**Locating the share of O replaced by N that yields a desired lattice parameter c for NbVO4 (Imm2)**

At which share of O replaced by N does the lattice parameter c of NbVO4 (Imm2) reach 8.746 Å, within 0.030 Å? We answer this with PBEsol calculations in the unnamed plane-wave code. The accessible settings are restricted to 0, 6.25, 12.5 and 25 %.

A first calculation at 12.5 % returns 8.963 Å. This is too high, and one run does not show which direction lowers it. A second run at 25 % gives 9.256 Å. Since the value moved away from the target, the search turns to 0 %, which returns 8.677 Å. With the target bracketed by 0 % and 12.5 %, the next run is at 6.25 %. It yields 8.754 Å. The search is complete after four runs, since this value matches the target within the tolerance. Linear interpolation places exactly 8.746 Å at roughly 5.60 %.